For La2NCl3 (Ibam) I look for the biaxial strain in the (001) plane that brings the density to 4.43 g/cm³ within 0.01 g/cm³. The runs are PET-MAD-S 1.6 calculations done in UPET 0.3.1. For this question I am restricted to runs at -0.5, 0, +0.5 and +1 %.

I start at 0 % and obtain 4.50 g/cm³.

With the value too high at this point, I use the fact that stretching a crystal usually lowers its density. Accordingly I run +1 % next, which gives 4.43 g/cm³.

This meets the target of 4.43 g/cm³ within the tolerance, so no further run is needed.